We wanted to find the biaxial strain in the (100) plane at which MnFe2Ni3 (Pmmm) had a maximum atomic spin moment of 2.46 μB, give or take 0.01 μB. For that we ran PBEsol in Quantum ESPRESSO 7.5. Only the settings -3.6, -2.4, -1.2 and 0 % are admissible for the calculations.

We started at −2.4 % and got 2.40 μB. That was too low, and from one run we could not tell which way to move, so we ran a second one at 0 %. It gave 2.50 μB. Going by a straight line through the two latest results, the target sat at roughly −1.0 %. The closest setting on offer was −1.2 %, which came out at 2.46 μB. This result was close enough to the target of 2.46 μB, and the search ended after three runs.